This exercise looks for an effective electron mass of 0.123 mₑ, within 0.030 mₑ, among 12 crystals of space group Pm that contain sulfur. Candidates are run one after the other with PBEsol in VASP.

The following table gives the minimum direct gap of the candidates, taken from earlier calculations.

| candidate | minimum direct gap (eV) |
|---|---|
| Cd2Ag4GeSnS8 | 0.36 |
| ZnCd3Se2S2 | 0.77 |
| ZnPb3SeS3 | 1.26 |
| Li2SeC2SN2 | 4.08 |
| Li2H2SO | 3.44 |
| MgCd5Se3S3 | 0.92 |
| MgZn7S8 | 2.22 |
| ZnSnS2 | 1.31 |
| BaPbC2S2N2Cl2 | 2.93 |
| Zn2Pb2Te3S | 0.34 |
| ZrHfTi2S8 | 0.41 |
| Ag6MoGeS8 | 0.87 |

The search is guided by earlier results for crystals of space group Pm that contain sulfur: where the minimum direct gap is larger, the effective electron mass is mostly larger too.

1. First we calculate ZrHfTi2S8: the effective electron mass is 0.395 mₑ.
2. The result exceeds the target. We pick a crystal with a smaller minimum direct gap, Zn2Pb2Te3S at 0.34 eV, and obtain 0.118 mₑ.

This is the crystal the search was looking for.